The biaxial strain in the (001) plane is sought at which SiO2 (rutile) has a minimum direct gap of 5.233 eV, within 0.030 eV, using calculations with PBEsol in Quantum ESPRESSO. No settings other than -2, -1, 0, +1 and +2 % were accessible to the calculations.

The search starts at 0 %, which gives 5.372 eV.
The value exceeds the target, and the way to go is not yet known. A run at +2 % gives 5.070 eV.
By a linear estimate from the last two runs, the target lies at about +0.9 %. The nearest setting, +1 %, yields 5.214 eV.
The result meets the target of 5.233 eV within the tolerance, so the search stops here.